Below, the biaxial strain in the (0001) plane is varied for Zr3Ag4Ge2 (P-62m) until its volume per atom lies within 0.02 Å³ of 18.66 Å³. The calculations were done in VASP with PBE. Results can be looked up for the settings -3, -2, -1 and 0 %, but not for any intermediate setting.

The search begins with a run at 0 %. The result is 18.86 Å³.
Given that the value is too high and that stretching a crystal usually gives it more volume, the appropriate next setting is -2 %. It yields 18.67 Å³.
This is within the tolerance, so the search stops here.